The aim is to find the biaxial strain in the (110) plane that brings the band gap of BeTe (zinc blende) to 1.763 eV, within 0.008 eV. This is done by a sequence of calculations with PBEsol in VASP. The settings open to calculation are restricted to 0, +1.2, +2.4 and +3.6 %.

The search is begun at 0 %, where 1.828 eV is obtained. A value that is too high was obtained in the first run, which used the end point of the range of settings. The remaining settings all lie on one side of it, and +1.2 % is taken next. It gives 1.765 eV. This value lies within the tolerance of the target, so the search is concluded after two runs.